At which share of C replaced by Si does the mean nearest-neighbour distance of C (diamond) reach 2.34 Å, within 0.04 Å? This question is answered by calculations with PET-MAD-S 1.6 in UPET. Only the settings 0, 37.5, 50, 87.5 and 100 % can be used in the calculations.

A first calculation is made at 0 %. The result is 1.54 Å.

An extreme setting was tried first. Its result falls short of the target, which leaves settings on one side only. Next: 37.5 %, with 1.74 Å.

The last step went in the right direction but not far enough, so the next run is made further on, at 50 %. It gives 1.89 Å.

According to a straight line through the last two points, the target lies at roughly 88 %. At 87.5 %, the nearest available setting, the value is 2.12 Å.

The result approached the target but did not reach it. The next run, at 100 %, gives 2.36 Å.

This result lies within the tolerance of the target, and the search ends here.

By interpolation, the setting giving exactly 2.34 Å is about 99.0 %.